The task is to find the biaxial strain in the (110) plane at which GaMo4Se8 (F-43m) has a volume per atom of 21.2 Å³, within 0.1 Å³. Calculations with MACE-MPA-0 in MACE provide the answer. For this task, you pick your runs from -2.4, -1.2, 0, +1.2 and +2.4 % and from nothing else.

The search begins at 0 %, which gives 21.0 Å³.

The current value is too low. From physics we know that stretching a crystal usually gives it more volume, so +2.4 % is the sensible next choice. It yields 21.6 Å³.

A straight line through the last two runs reaches the target at about +0.8 %. The nearest available setting is +1.2 %, which gives 21.3 Å³.

With this result the search is complete.